We wish to determine the biaxial strain in the (001) plane for which ZrTaNb2N4 (Pmm2) has a volume per atom of 10.504 Å³, allowing a tolerance of 0.030 Å³. Each trial is a calculation with PBEsol, carried out in VASP. The admissible settings for a run are -3, -2, -1 and 0 %. No other values can be treated.

A first calculation at −1 % gives a value of 10.595 Å³.

We know from physics that stretching a crystal usually gives it more volume. With the present value too high, the appropriate next setting is −3 %, and the calculation there gives 10.309 Å³.

A straight line through the last two runs reaches the target at about −1.6 %. The nearest available setting is −2 %, which gives 10.452 Å³.

The settings −2 % and −1 % are neighbours, and their results bracket the target of 10.504 Å³. Neither result, however, lies within the tolerance. The closer of the two is −2 %, with 10.452 Å³. A straight line between the two results reaches the target at about −1.6 %.